We looked for an ionisation energy of 6.7 eV, within 0.2 eV, among 11 films with (010) faces. One candidate at a time was calculated with RPBE in SIESTA. The calculations used structures that had previously been relaxed with PBE.

The band gap of each candidate is known from earlier calculations and is listed below.

| candidate | crystal structure | film | band gap (eV) |
|---|---|---|---|
| ZrO2(010) | P2_1/c | 5.2 Å | 2.4 |
| YSc2N3(010) | C2/m | 14.8 Å | 0.2 |
| ScAl3Ga2N6(010) | C2/m | 13.4 Å | 0.5 |
| Sc2TiSiO7(010) | Cm | 4.4 Å | 3.1 |
| SiGeN2O(010) | Cm | 4.5 Å | 0.7 |
| GeSnN2(010) | Ima2 | 3.9 Å | 1.0 |
| Ge2N2O(010) | Cmc2_1 | 5.8 Å | 1.5 |
| GaCuTeSe(010) | Cc | 4.2 Å | 1.6 |
| Ba3Cd2As4(010) | C2/m | 4.7 Å | 0.6 |
| Na3ScCl6(010) | P2_1/c | 7.2 Å | 3.5 |
| NbVO5(010) | Cm | 7.5 Å | 2.0 |

The search is guided by a trend seen in earlier results for films with (010) faces. In these, a larger band gap is mostly accompanied by a higher ionisation energy. The first calculation, for Sc2TiSiO7(010), gave 4.9 eV. Since the value was below the target, we chose a crystal with a larger band gap. The choice was Na3ScCl6(010), at 3.5 eV, which gave 6.6 eV. It is therefore the crystal that was looked for. The search required two runs.